Among 15 crystals that contain zinc, one with a formation energy of -1.826 eV/atom (tolerance 0.080 eV/atom) is sought. Each candidate is calculated in turn with MACE-MPA-0 in MACE 0.3.16. Each candidate's mean nearest-neighbour distance, taken from earlier calculations, is listed below.

```
candidate            mean nearest-neighbour distance (Å)
Zn2Fe6SeC (P4/mmm)                                 2.133
Zn4SO3 (P-43m)                                     2.062
Zn4Si3GeO12 (R3)                                   1.851
ZnCdHgS3 (P3m1)                                    2.466
NaZnP (P4/nmm)                                     2.668
ZnCuO2 (P-4m2)                                     1.986
Zn2CdCuO4 (P3m1)                                   2.019
Zn3CdTe2O2 (P-4m2)                                 2.328
ZnFe6Ge (P2/m)                                     2.486
MgZn4S5 (I-4m2)                                    2.372
Zn5SeS4 (Immm)                                     2.533
Zn2CdSe2S (Imm2)                                   2.439
Hf2ZnSi (P4/mmm)                                   2.841
ZnSe (zinc blende)                                 2.489
MgZn2HgSe2S2 (Ima2)                                2.451
```

Among crystals that contain zinc, a larger mean nearest-neighbour distance has mostly gone with a higher formation energy in earlier results, and the choice follows this.

First: Zn2CdSe2S, giving -0.709 eV/atom. To come down, the search turns to a smaller mean nearest-neighbour distance: ZnCuO2 (mean nearest-neighbour distance 1.986 Å) yields -1.006 eV/atom. Too high, hence Zn4Si3GeO12, with mean nearest-neighbour distance 1.851 Å, which is smaller. It gives -2.013 eV/atom. The search closes without a find. Between 1.851 Å and 1.986 Å, where the results and the guiding rule put the mean nearest-neighbour distance of the wanted crystal, there is no untried candidate. Of all results, the one for Zn4Si3GeO12 came closest, at -2.013 eV/atom.